For MgF2 (rutile), we look for the thickness of a film with (001) faces that gives a band gap of 6.090 eV, to within 0.008 eV. Each run is a PBEsol calculation in GPAW. We can carry out runs at 4.6, 7.6, 10.7 and 13.7 Å and at no other settings.

At 4.6 Å, the starting point, the result is 5.690 eV. An extreme setting was used first, and it produced a value below what we want. The search can only go one way from there. The next run, with 7.6 Å, gives 6.009 eV. Since we are closer but not yet there, the next run goes further, to 10.7 Å. It gives 6.087 eV. This meets the tolerance, and no further runs are needed.

For reference, every run from the steps above is collected in the following table, in the order in which it was made.

| thickness (Å) | band gap (eV) |
|---|---|
| 4.6 | 5.690 |
| 7.6 | 6.009 |
| 10.7 | 6.087 |